Search among zirconium-doped crystals for a target substitution energy

Which of 12 zirconium-doped crystals reaches a substitution energy of -0.59 eV? A deviation of up to 0.10 eV is accepted. The candidates are calculated one after the other, using PBE in GPAW.

Known values of the change in volume per atom from earlier calculations are listed for all candidates.

```
candidate,crystal structure,defect,change in volume (%)
CaBe2Ge2,P4/nmm,"Zr-doped, cell of 40 atoms",-1.37
SrGa2H2,P-3m1,"Zr-doped, cell of 40 atoms",-3.83
Hf2Cu,I4/mmm,"Zr-doped, cell of 27 atoms",0.15
TiGa5Co,P4/mmm,"Zr-doped, cell of 28 atoms",1.43
TiNbC,P3m1,"Zr-doped, cell of 27 atoms",1.26
HfTiSi4,F222,"Zr-doped, cell of 36 atoms",0.20
HfC,rock salt,"Zr-doped, cell of 32 atoms",0.17
ScFe2,cubic Laves,"Zr-doped, cell of 24 atoms",0.39
TaNb3,Fm-3m,"Zr-doped, cell of 32 atoms",0.62
LaYAl4,F-43m,"Zr-doped, cell of 24 atoms",-3.03
Rb2NaYF6,Fm-3m,"Zr-doped, cell of 40 atoms",-0.21
YGa5Co,P4/mmm,"Zr-doped, cell of 28 atoms",-1.69
```

Earlier results cover zirconium-doped crystals. Within this group, the substitution energy is mostly lower when the change in volume per atom is larger. This trend guides the next choice. The first calculation is for Zr-doped HfTiSi4. The result is -0.16 eV. The last result is too high. A crystal with a larger change in volume per atom is next. This is Zr-doped TaNb3, with a change in volume per atom of 0.62 %. It gives 0.34 eV. Against expectation, Zr-doped TaNb3 moved the result away from the target. The change in volume per atom does not explain everything. Since the value is too high, Zr-doped TiGa5Co follows. Its change in volume per atom of 1.43 % is larger. The calculation gives -0.58 eV. Its value meets the target of -0.59 eV within the tolerance. The search stops with this crystal.